# Picking from crystals of space group C222 that contain phosphorus the crystal closest to a target bulk modulus

We look among 9 crystals of space group C222 that contain phosphorus for one whose bulk modulus is 58.04 GPa, to within 0.90 GPa. Each candidate is calculated separately with PET-OMAD-S in UPET 0.3.1. Known formation energies of the candidates, from earlier calculations:

\begin{tabular}{lr}
\hline
candidate & formation energy (eV/atom) \\
\hline
Sc4Cu2AsPSe4 & -0.931 \\
Al6AsP5 & -0.544 \\
Ga4Cu2AsPSe4 & -0.420 \\
Ga6AsP5 & -0.385 \\
Al6SbAsP4 & -0.440 \\
Ga6SbAsP4 & -0.311 \\
Al4GaInP6 & -0.473 \\
AlGa2In3P6 & -0.312 \\
In3SbP2 & -0.125 \\
\hline
\end{tabular}

For crystals of space group C222 that contain phosphorus, earlier results point one way: a higher formation energy mostly comes with a lower bulk modulus. The choice of candidate follows this.

We start with Al6AsP5, which gives 79.89 GPa.

Since that is too high, we pick a crystal with a higher formation energy, namely Ga6SbAsP4 at −0.311 eV/atom. It gives 70.98 GPa.

Too high. So next a crystal with a higher formation energy: In3SbP2, whose formation energy is −0.125 eV/atom. It gives 54.60 GPa.

After three runs, the search ends without a match. The rule behind the search, together with the results, puts the formation energy of the wanted crystal between −0.311 eV/atom and −0.125 eV/atom, and no candidate we have not yet tried lies in that interval. The nearest result was for In3SbP2, with 54.60 GPa.